# Finding the pressure that gives LaNbSe4 (P-4m2) a chosen lattice parameter c

Calculations with PBEsol in VASP 6.6.1 are used to find the pressure at which the lattice parameter c of LaNbSe4 (P-4m2) comes to 6.954 Å, within 0.009 Å. The choice is limited to 0, 1.5, 3 and 4.5 GPa, since these are the only settings at which runs can be made.

The result of the first run, at 0 GPa, is 7.079 Å. It is known that pressure usually shortens the lattice parameters. As the value obtained so far is too high, the search moves to 1.5 GPa, and the result there is 7.025 Å. Following a straight line through the last two runs, the target lies near 3.5 GPa. The next run uses 3 GPa, the nearest setting, and gives 6.975 Å. The last step went the right way but not far enough, so the next run is at 4.5 GPa, further on. It gives 6.930 Å. Between 3 GPa and 4.5 GPa, two neighbouring settings, the result passes the target of 6.954 Å, yet neither run lands within the tolerance. The best available setting is 3 GPa, which gives 6.975 Å. Joining the two results with a straight line suggests about 3.7 GPa.